We looked for the uniaxial strain along y that brings the volume per atom of Sn (I4_1/amd) to 28.19 Å³ (tolerance 0.04 Å³), calculating with PBE in the unnamed code. Calculations can only be run at the following settings: -2.88, -0.83, -0.5 and 0 %.

We started at -2.88 %, which gives 27.62 Å³. The current value is too low. As stretching a crystal usually gives it more volume, -0.83 % is the sensible next step, and it gives 28.20 Å³. That is within the tolerance of the target, so the search stops here. Interpolated between the runs, -0.865 % would give 28.19 Å³ exactly.